## Choice of a crystal with a prescribed mean nearest-neighbour distance from crystals of space group I4/mmm

Which of 14 crystals of space group I4/mmm comes to a mean nearest-neighbour distance of 2.3943 Å, within 0.0300 Å? Calculations with PBE in CP2K, made one candidate at a time, answer this.

The candidates and their known mean atomic masses are as follows.

```
candidate       mean atomic mass (u)
BaNi2As2                        80.9
Ni2IrSi6                        53.1
TiW2                           138.5
YCu2PS2                         51.8
TaGe2                          108.7
Y2Sc3N5                         38.3
Zr3Nb2C5                        52.0
YSc2GaN4                        38.1
LiAu2Sb2                       128.9
Sr3Mo2O7                        47.2
LiCd2P2                         58.7
Cs4CaSn2PbBr12                  98.8
Ti2NbCN2                        38.1
Nb                              92.9
```

The choice was guided by earlier results for crystals of space group I4/mmm, in which a higher mean atomic mass mostly came with a larger mean nearest-neighbour distance.

A first calculation for Zr3Nb2C5 gave 2.2766 Å.

To bring the value up, I chose LiCd2P2, whose mean atomic mass is higher at 58.7 u. Its result was 2.7245 Å.

I estimated the required mean atomic mass at about 53.8 u with a straight line through the last two points. Ni2IrSi6, at 53.1 u, was the closest match left and gave 2.3775 Å.

Its value matches the target of 2.3943 Å within the tolerance, so this is the crystal I was looking for.